The task is to find, among 9 films with (001) faces, a crystal with an ionisation energy of 6.627 eV, within 0.090 eV. Candidates are calculated one after another with LDA in Quantum ESPRESSO. Before the present calculations, all structures were relaxed with PBEsol.

For each candidate, the band gap has already been calculated. These values are collected in the following table.

```
candidate       crystal structure                    film  band gap (eV)
SnF2(001)                P4_12_12                  12.4 Å           3.41
TiO2(001)                I4_1/amd                   4.8 Å           1.78
PtI2(001)                  P2_1/c                  13.4 Å           0.58
SnTe(001)               rock salt                  15.7 Å           0.19
NbNO(001)                  P2_1/c                   7.6 Å           1.60
Ba2ICl3(001)                    –   9 Å, I at the surface           4.13
Cu2S(001)                       –  8 Å, Cu at the surface           0.94
Mg2Zn3F10(001)                  –  8 Å, Mg at the surface           4.07
MgGeO3(001)                  C2/c                  10.2 Å           2.40
```

Among films with (001) faces, a larger band gap has mostly been found together with a higher ionisation energy in earlier results. The search makes use of this.

1. For SnF2(001), taken first, the result is 5.935 eV.
2. Since the value lies below the target, Ba2ICl3(001) follows, with its larger band gap of 4.13 eV. It yields 6.638 eV.

Ba2ICl3(001) meets the target with 6.638 eV.